The aim is to find the biaxial strain in the (001) plane at which AlAgMo2O8 (P2) has a band gap of 0.836 eV, to within 0.010 eV. The runs use PBE in Quantum ESPRESSO. We can only run the calculations at -4.5, -3, -1.5 and 0 %.

We start at 0 % and get 1.025 eV. The value from the first run, made at the extreme setting, is too high. With only one direction left, we take -1.5 % next. The result is 0.927 eV.

From the last two runs, a linear estimate points to -2.9 %. Rounding to the nearest available setting, we run at -3 % and obtain 0.838 eV. That is within the tolerance, and the search ends after three runs.